Looking through crystals that contain selenium for the formation energy we are after

The search runs over 14 crystals that contain selenium. The target formation energy is -0.316 eV/atom, within 0.030 eV/atom. One candidate at a time gets a MACE-MPA-0+D3(BJ) calculation in MACE 0.3.16.

One thing is known in advance: the mean atomic mass. This table gives it for each candidate.

```
candidate     structure  mean atomic mass (u)
HfSn3Se3S5           Pm                  77.7
Hg2Pb3SeS4          R3m                 123.0
NbAg3Se4          P-43m                  91.6
Hf2Sn2Se7S           Cm                  98.3
MgCd4Te2Se3         R3m                  96.6
Hf2Se3S           P-3m1                 104.3
Ga2Tl2TeSe3        P3m1                 114.1
Al2GaIn9Se12       P31m                  87.7
Sn5SeS9            P3m1                  64.1
Mg2TeSe            P3m1                  63.8
BiAsTe2Se           R3m                 123.6
AlGaSeS            P3m1                  51.9
VCu3SeS3            R3m                  52.1
ZnHgSe2            P3m1                 106.0
```

For crystals that contain selenium, a higher mean atomic mass mostly goes with a higher formation energy. That is what earlier results show. So it guides which candidate we pick.

1. The first candidate is Mg2TeSe. Its formation energy comes out at -1.011 eV/atom.
2. That is too low. So we want a crystal whose mean atomic mass is higher. We take Ga2Tl2TeSe3, with a mean atomic mass of 114.1 u. It gives -0.306 eV/atom.

That is close enough to the target. This crystal is the one, and it took two runs to find.